# Finding the biaxial strain in the (001) plane that gives IrO2 (rutile) the wanted product of resistivity and mean free path

This entry tracks the search for the biaxial strain in the (001) plane that brings the product of resistivity and mean free path of IrO2 (rutile) to 12.182 ×10⁻¹⁶ Ω m², within 0.020 ×10⁻¹⁶ Ω m², using PBEsol calculations in VASP 6.6.1. Runs exist for -2.4, -1.2, 0, +1.2 and +2.4 % and for no other settings.

The search begins at 0 %, with a result of 11.996 ×10⁻¹⁶ Ω m². Too low so far. To see which way the value moves, we add a run at +2.4 %, which gives 12.186 ×10⁻¹⁶ Ω m². This is close enough to the target of 12.182 ×10⁻¹⁶ Ω m², and the search ends after two runs.